At which biaxial strain in the (001) plane does the density of SrO (rock salt) come to 5.12 g/cm³, within 0.01 g/cm³? We settle this by calculations with PBEsol in Quantum ESPRESSO. Calculations are available only at the following settings: -3, -2, -1 and 0 %.

At -1 %, the first run gives 5.19 g/cm³.

The value so far is too high. Since stretching a crystal usually lowers its density, the next setting to try is 0 %, which gives 5.12 g/cm³. Since this agrees with 5.12 g/cm³ within the tolerance, the search is complete after two runs.